A search among crystals that contain selenium for a given minimum direct gap

The aim is to find, among 9 crystals that contain selenium, one whose minimum direct gap is 2.219 eV within 0.070 eV. Candidates are done one at a time, with rVV10 in VASP. The crystal structures used here were relaxed beforehand with PBE. Known beforehand is the mean atomic mass of every candidate:

```
candidate	mean atomic mass (u)
Sr2Zr2Se5O (Amm2)	76.85
LaCuSeO (P4/nmm)	74.36
GaHgSe2 (I-42m)	107.06
Sc2GeTe3Se (Imm2)	89.19
NaLi2ZrCuSe4 (P-42m)	56.39
Sc2GeTe2Se2 (Imm2)	82.24
PbSe (rock salt)	143.09
NaLi2HfCuSe4 (P-42m)	66.09
Ge3PbSe2S2 (Imm2)	80.89
```

Earlier results for crystals that contain selenium show that a higher mean atomic mass mostly goes with a smaller minimum direct gap. This guides the choice among the candidates. The search starts with Sr2Zr2Se5O, whose minimum direct gap is 0.380 eV. The value is too low. So the next pick is NaLi2ZrCuSe4, whose mean atomic mass is lower, at 56.39 u. It gives 2.267 eV. This crystal meets the target of 2.219 eV. The search stops here.